Finding the thickness of a film with (11-20) faces that sets the band gap of LiBC (P6_3/mmc)

Question: at which thickness of a film with (11-20) faces does the band gap of LiBC (P6_3/mmc) reach 0.341 eV, within 0.050 eV? We answer this with revTPSS calculations in VASP. Before these calculations, all structures had been relaxed with r2SCAN. Runs are only possible at 4.1, 5.5, 6.9 and 8.2 Å.

The first run, at 5.5 Å, gives 0.886 eV. The result lies above the target. A second run at 6.9 Å should show the direction. It gives 1.154 eV.

The direction was wrong. The next run is at 4.1 Å, on the other side, and it gives 0.353 eV. This matches 0.341 eV within the tolerance. No further runs are needed.